Screening crystals that contain sulfur by elastic constant C13

Among 12 crystals that contain sulfur, we look for one with an elastic constant C13 of 36.89 GPa, to within 2.00 GPa. Candidates are calculated one after another with LDA in GPAW 26.7.0.

From earlier calculations, the formation energy of every candidate is known. The values are:

| candidate | formation energy (eV/atom) |
|---|---|
| CsBiS2 (R-3m) | -0.90 |
| ZrSeS (P3m1) | -1.54 |
| Li2ZnSnS4 (I-42m) | -0.98 |
| ZnHgS2 (P3m1) | -0.56 |
| Mg2SnS3 (P-3m1) | -1.19 |
| RbYS2 (R-3m) | -2.04 |
| LiAlS2 (R-3m) | -1.39 |
| Ba2SnS3 (P-3m1) | -1.61 |
| Cd2SnS3 (P-3m1) | -0.59 |
| ZnCdSeS (P3m1) | -0.68 |
| HfSeS (P3m1) | -1.52 |
| Y4As2S3 (P-6m2) | -1.74 |

The choice is guided by earlier results for crystals that contain sulfur: in these, a higher formation energy mostly comes with a higher elastic constant C13.

ZnHgS2 is calculated first and gives 54.04 GPa. Too high. Next is a crystal with a lower formation energy, namely Li2ZnSnS4 (-0.98 eV/atom), which gives 37.60 GPa. This is the crystal that was looked for. The search took two runs.